### Tuning the minimum direct gap of Ca2Mg2OF6 (Pmmn) by biaxial strain in the (001) plane

At which biaxial strain in the (001) plane does the minimum direct gap of Ca2Mg2OF6 (Pmmn) reach 4.747 eV, within 0.010 eV? We answer this with PBEsol calculations in Quantum ESPRESSO. The settings available for the runs are -2, -1, 0, +1 and +2 %, and no others.

We start at +1 % and get 4.585 eV. Too low so far. To learn which way to move, we add a run at 0 %, which gives 4.646 eV. A linear estimate based on the last two runs gives -1.7 %. Next is -2 %, the closest available setting, with a result of 4.751 eV. That result is close enough to the target of 4.747 eV, and we stop after three runs.